The aim was to find which of 11 crystals of space group P2/c had a density of 5.7 g/cm³, within 0.1 g/cm³. The density was calculated with SevenNet-0 in SevenNet 0.13.0 for one candidate at a time.

The candidates are listed below together with their mean atomic mass, which was known in advance.

<table>
<tr><th>candidate</th><th>mean atomic mass (u)</th></tr>
<tr><td>ZrHfSi4</td><td>64</td></tr>
<tr><td>HfTiO4</td><td>48</td></tr>
<tr><td>YTaO4</td><td>56</td></tr>
<tr><td>Na3BiO4</td><td>43</td></tr>
<tr><td>NbGaO4</td><td>38</td></tr>
<tr><td>LiGaW2O8</td><td>48</td></tr>
<tr><td>HfTiSi4</td><td>56</td></tr>
<tr><td>LuTaO4</td><td>70</td></tr>
<tr><td>TaVBi2O8</td><td>65</td></tr>
<tr><td>ScNbO4</td><td>34</td></tr>
<tr><td>ZrNbSi4</td><td>49</td></tr>
</table>

Earlier results for crystals of space group P2/c showed that those with a higher mean atomic mass mostly had a higher density, and this guided the choice of candidates.

LiGaW2O8 was calculated first, and its density was found to be 7.0 g/cm³. To lower the result, a candidate with a lower mean atomic mass was selected, namely ScNbO4 (34 u). It gave 4.6 g/cm³. A straight line through the last two results put the target at a mean atomic mass of about 40 u. Of the candidates left, NbGaO4 came nearest, at 38 u, and it gave 5.7 g/cm³. The value agreed with the target of 5.7 g/cm³, so this crystal was taken as the one sought.